Using RPBE in SIESTA 5.4.2, we look for the strain along [110] under uniaxial stress at which LuVS4 (I4_1/amd) reaches an effective hole mass of 1.218 mₑ, allowing a deviation of 0.006 mₑ. The crystal structures used here had been relaxed beforehand with r2SCAN. We cannot choose the setting freely, because runs are possible only at -3, -2, -1 and 0 %.

The search begins at 0 %, where the value is 1.164 mₑ. Since the first run, made at the end of the range, gave a value that was too low, every setting that could raise it lies on the same side. We take −1 % next and find 1.188 mₑ. The linear estimate from the last two runs is about −2.2 %. The nearest available setting is −2 %, and there the value is 1.214 mₑ. With this value inside the tolerance, the search is complete after three runs.